Which of 10 crystals of two elements has a mean nearest-neighbour distance of 2.89 Å, within 0.04 Å? To answer this, MACE-MPA-0 calculations are run in MACE 0.3.16 on one candidate after another. The known values of the mean atomic mass for the candidates are collected in the following table.

```
candidate  structure  mean atomic mass (u)
LiC             Immm                     9
Si2C3            R3m                    18
TiNb            Pmmn                    70
TiCu         WC type                    56
InS             Pnma                    73
Zn3P2          Pn-3m                    52
BaSi2         P4_132                    64
Au7Mo          Im-3m                   184
FeSi          P6/mmm                    42
SiGe            P2_1                    50
```

Earlier results for crystals of two elements indicate that a higher mean atomic mass mostly goes together with a larger mean nearest-neighbour distance. The choice of candidates was based on this. The search begins with TiCu, for which the calculation gives 2.70 Å. With the result too low, InS is chosen next for its higher mean atomic mass of 73 u. It gives 2.60 Å. For InS, the value moved away from the target rather than towards it. The mean atomic mass therefore does not determine the outcome on its own, and the search goes on. Since the result lies below the target, the next candidate should have a higher mean atomic mass. This is Au7Mo, with 184 u, and its calculation gives 2.87 Å. This crystal is therefore the one that was sought, found after three runs.